The share of Na replaced by Li is sought at which NaCl (rock salt) has a mean nearest-neighbour distance of 2.78 Å, to within 0.01 Å. The mean nearest-neighbour distance is calculated with PET-MAD-S 1.6+D3(BJ) using UPET. Runs can be performed at 0, 25, 50, 75 and 100 %, and at no other setting.

A first calculation at 75 % gives 2.61 Å. Being too low, and with the direction not yet known from one run, the result calls for a second run at 50 %. This gives 2.67 Å. From a straight line through the two latest runs, the target lies at about 4 %. The nearest setting available is 0 %. It gives 2.78 Å. This is within the tolerance, and the search was stopped after three runs.